This section determines the pressure for which Si (P6_3/mmc) has a maximum zone-centre phonon frequency without LO shift of 508.9 cm⁻¹, with a tolerance of 2.0 cm⁻¹. The calculations were done with VASP at the PBEsol level. Runs are limited to 0, 2, 4 and 8 GPa.

A first calculation at 0 GPa yields 503.4 cm⁻¹. Because the first run was made at an end setting and gave a value below the target, the search can continue on one side only. The next run uses 4 GPa and gives 523.9 cm⁻¹. A straight line through the last two runs reaches the target at about 1.1 GPa. The nearest available setting is 2 GPa, which gives 513.9 cm⁻¹. Of the available settings, 0 GPa and 2 GPa are neighbours whose results lie on either side of the target of 508.9 cm⁻¹, both outside the tolerance. 2 GPa gives the closest value, 513.9 cm⁻¹. The target would be reached at about 1.0 GPa on a straight line between the two results.